A survey of crystals that contain gold in pursuit of a target c-axis phonon-limited resistivity at 300 K

Here, 13 crystals that contain gold are candidates for a c-axis phonon-limited resistivity at 300 K of 31.89 μΩ cm, with a tolerance of 0.70 μΩ cm. Their c-axis phonon-limited resistivities at 300 K are calculated singly with r2SCAN, run in the unnamed plane-wave code, until one fits. The table below lists the candidates together with their Drude plasma energy, as obtained in earlier calculations.

```
candidate	structure	Drude plasma energy (eV)
In4CuAu	P4/mmm	7.45
CoAuSn4	P4/mmm	4.94
NbAu3	P4/mmm	6.27
BaAu2	P6/mmm	4.18
InNiAu2	I-4m2	6.41
In2AuPd2	P3m1	6.54
In4AuPd	P4/mmm	7.58
InNiAu2	P4/mmm	5.96
AuPdSn4	P4/mmm	6.88
In2Ni3Au	P6/mmm	5.12
Al3AuRu2	P4/mmm	5.29
Au3Pt	I4/mmm	6.90
InAu5	R32	7.65
```

The choice of candidates is guided by a trend seen in earlier results for crystals that contain gold, in which a higher Drude plasma energy is mostly accompanied by a lower c-axis phonon-limited resistivity at 300 K.

Beginning with NbAu3, the c-axis phonon-limited resistivity at 300 K is found to be 22.98 μΩ cm. The result falls short of the target, and the search turns to a lower Drude plasma energy. The choice is In2Ni3Au, at 5.12 eV, which yields 9.92 μΩ cm. Despite its Drude plasma energy, In2Ni3Au leaves the value further from the target than before. The guide is imperfect, and the search goes on from here. Since the value is too low, the next candidate should have a lower Drude plasma energy. BaAu2, with 4.18 eV, gives 31.67 μΩ cm. This crystal is therefore the one sought, and the search ends here.